Target volume per atom for SiGe8C7 (P3m1) and the pressure that gets there

This search looks for the pressure giving SiGe8C7 (P3m1) a volume per atom of 12.70 Å³, with a tolerance of 0.01 Å³. Each run is an LDA calculation in CP2K 2026.2. Worth bearing in mind that runs are limited to 0, 0.5, 1, 1.5 and 2 GPa.

The first run, at 0 GPa, gives 12.87 Å³.

1 GPa was chosen next because pressure lowers the volume per atom and the last value was too high. It comes out at 12.71 Å³.

This meets the target of 12.70 Å³ to within the tolerance, and the search ends.